The question was which of 9 films that contain oxygen comes to a minimum direct gap of 5.033 eV, within 0.200 eV. I calculated the minimum direct gap one candidate at a time with PBE+D3(BJ) in SIESTA.

Each candidate's mean nearest-neighbour distance was already available from earlier calculations, and the table below lists them.

| candidate | crystal structure | film | mean nearest-neighbour distance (Å) |
|---|---|---|---|
| BaBiBrO2(100) | I4mm | 8.1 Å | 2.485 |
| MgSiO3(0001) | R-3 | 9.2 Å | 1.823 |
| Ag2O(111) | Pn-3m | 11.1 Å | 2.079 |
| Li2O(110) | antifluorite | 14.7 Å | 1.964 |
| Ba2SO(11-20) | R-3m | 8.3 Å | 2.634 |
| Ba2LaSbO6(010) | C2/m | 6.1 Å | 2.190 |
| Li2SO4(100) | P2_1/c | 8.1 Å | 1.628 |
| RbAlO2(010) | Pna2_1 | 4.0 Å | 1.974 |
| ZnCdO2(11-20) | R3m | 6.7 Å | 1.987 |

The choice was guided by earlier results for films that contain oxygen, where those with a larger mean nearest-neighbour distance mostly have a smaller minimum direct gap.

1. The first candidate was Li2O(110), with a minimum direct gap of 3.833 eV.
2. To bring the value up, the next candidate needed a smaller mean nearest-neighbour distance, so I took MgSiO3(0001) (1.823 Å), which gave 5.035 eV.

That matches 5.033 eV, so this crystal is the one the search was after.